Runs with PET-OMat-S+D3(BJ) in UPET 0.3.1 were carried out on MgZn2Te2Se (Imm2) to find the biaxial strain in the (001) plane that gives a volume per atom of 27.28 Å³, within 0.03 Å³. Only the settings -2.4, -1.6, -0.8 and 0 % are available for the runs.

A first run was made at -2.4 %, giving 27.07 Å³.

The result so far is too low. Given that stretching a crystal usually gives it more volume, the appropriate next setting is -0.8 %, and the value obtained with it is 27.43 Å³.

According to a straight line through the last two points, the target lies at about -1.47 %. A run at the nearest setting, -1.6 %, yielded 27.26 Å³.

The tolerance is met, so the search is ended here.